**Which pressure brings FeS2 (Pa-3) to the target minimum direct gap?**

At which pressure does the minimum direct gap of FeS2 (Pa-3) come to 1.759 eV, within 0.007 eV? We answer this with HSE06 calculations in VASP 6.6.1. Before these calculations, all structures were relaxed with PBEsol. We can only run the calculation at 0, 5, 10, 15 and 20 GPa.

We start at 0 GPa, which gives 1.860 eV. A first run at the outermost setting gave a value that was too high. The only way to go from there is toward the other end, so we tried 5 GPa next and got 1.816 eV. A straight line through the last two runs reaches the target at about 11.5 GPa. The nearest available setting is 10 GPa, which gives 1.778 eV. The direction was right, the distance too short. A run further along at 15 GPa gives 1.745 eV. The target of 1.759 eV lies between the results for 10 GPa and 15 GPa, which are neighbouring settings, but neither is within the tolerance. The closer one is 15 GPa, with 1.745 eV. A straight line between the two results reaches the target at about 12.9 GPa.